## A search for a target mean nearest-neighbour distance of CsPbBr3 (cubic perovskite) by adjusting the strain along [111] under uniaxial stress

The aim is to find the strain along [111] under uniaxial stress at which the mean nearest-neighbour distance of CsPbBr3 (cubic perovskite) reaches 3.178 Å, within 0.001 Å. Calculations with PBEsol in GPAW are used to answer this. At settings other than -2.4, -1.6, -0.8 and 0 %, no runs could be done.

We start at 0 %, which gives 3.183 Å. Up to this point the value was too high. It is known that stretching a crystal usually moves its atoms apart, so the search moved to -1.6 % and obtained 3.174 Å.

A linear estimate based on the last two runs points to about -0.89 %. We therefore run at -0.8 %, the closest available setting, and obtain 3.178 Å. The result lies close enough to 3.178 Å to count as a match, and the search stopped here.